The question addressed was which of 10 crystals that contain niobium attains a formation energy of −2.1195 eV/atom, within 0.0800 eV/atom. The formation energy was calculated successively for single candidates, using PBEsol with VASP.

Known values of the mean atomic mass for the candidates are listed as follows.

```
candidate,structure,mean atomic mass (u)
TiNbO4,P4/mmm,34
Nb3AsP2,Fdd2,69
Nb3Sn,P6_3/mmc,99
HfNb3N4,P-6m2,64
Na2NbSbO6,P4/mmm,36
NbCuS3,R3c,51
Nb2NiPt,Pmm2,110
NbReSi2Ge2,Cm,80
Zr2NbV2Re,C2/m,94
TiNb5CN5,P4mm,50
```

In earlier results for crystals that contain niobium, candidates with a higher mean atomic mass mostly showed a higher formation energy as well. The search is directed accordingly. Nb3AsP2 was calculated first, yielding a formation energy of −0.9746 eV/atom. Since the last result was too high, a candidate with a lower mean atomic mass was taken. For TiNbO4 (34 u), −2.7385 eV/atom was obtained. A linear estimate from the last two results indicated a mean atomic mass of about 46 u. The nearest remaining candidate, TiNb5CN5 (50 u), yielded −1.2433 eV/atom. A linear estimate from the last two results placed the target at a mean atomic mass of about 41 u. The nearest candidate left was Na2NbSbO6 (36 u), which gave −2.0974 eV/atom. The target of −2.1195 eV/atom is thus met within the tolerance, and the search is concluded after four runs.